Exercise: choosing among crystals of space group Cm by longitudinal speed of sound

Problem: 17 crystals of space group Cm are candidates for a longitudinal speed of sound of 4.385 km/s, within 0.200 km/s. We calculate them one by one with PET-OMAD-S+D3(BJ) in UPET 0.3.1. The table below lists the mean atomic mass of each candidate, known in advance.

\begin{tabular}{lr}
\hline
candidate & mean atomic mass (u) \\
\hline
Sc2AlInN4 & 36 \\
ScAlIn2N4 & 45 \\
Sc5GaIn2N8 & 40 \\
Sc2AlGaInN5 & 37 \\
ScGa2In3As6 & 82 \\
Ga5SbAs4 & 77 \\
ScAl4GaIn2N8 & 35 \\
Y2ScAlN4 & 38 \\
AlGaIn3As5 & 82 \\
Al4GaP5 & 33 \\
GaInBN3 & 40 \\
Al6SbAsP4 & 40 \\
Al4Ga2AsP5 & 40 \\
Al5GaAs2P4 & 40 \\
Na4VInO6 & 29 \\
AlGa5N6 & 38 \\
Al2GaIn3Sb6 & 100 \\
\hline
\end{tabular}

Earlier results for crystals of space group Cm show mean atomic mass and longitudinal speed of sound mostly moving in opposite directions: a higher mean atomic mass, a lower longitudinal speed of sound. The next candidate is chosen accordingly. The first candidate is Sc2AlGaInN5, with a longitudinal speed of sound of 7.898 km/s. The result is above the target, so we move to a higher mean atomic mass and take ScGa2In3As6, at 82 u. Result: 4.003 km/s. By a straight line through the last two points, the target needs a mean atomic mass near 78 u. Ga5SbAs4, with 77 u, is closest among the rest and yields 4.519 km/s. The search ends here: this crystal is the one sought, after three runs.